Problem: find the biaxial strain in the (11-20) plane for which the calculated volume per atom of TaB2 (P6/mmm) lies within 0.02 Å³ of 8.89 Å³. Method: PBE, in CP2K 2026.2. Only the following settings are available for runs: -3, -2, -1 and 0 %.

The run at 0 % comes first and gives 9.14 Å³. Our current result is too high. We know that stretching a crystal usually gives it more volume, and this tells us to move to -2 %. There the value is 8.89 Å³. This result is close enough to the target of 8.89 Å³, and we stop here after two runs.